## Crystals of space group Cmmm: search for a given density

To find which of 8 crystals of space group Cmmm reaches a density of 7.812 g/cm³ within 0.100 g/cm³, we ran PBE calculations in CP2K, one candidate at a time.

We used the known mean atomic mass of the candidates, listed here.

| candidate | mean atomic mass (u) |
|---|---|
| HfTi3O8 | 37.5 |
| TaNbO4 | 56.3 |
| SiSn3O8 | 42.7 |
| NbIr2RuO8 | 58.9 |
| TiNbGe2 | 71.5 |
| ZrNbMo2N4 | 54.0 |
| MoSiO4 | 31.3 |
| CaAl8InCo2 | 40.7 |

For crystals of space group Cmmm, earlier results indicated that the density is mostly higher where the mean atomic mass is higher. The choice was guided by this. For SiSn3O8, the first candidate, the result was 6.145 g/cm³. This was too low, so a crystal with a higher mean atomic mass came next: TaNbO4, whose mean atomic mass is 56.3 u. It gave 7.798 g/cm³. That matched the target of 7.812 g/cm³, and no further crystals were checked.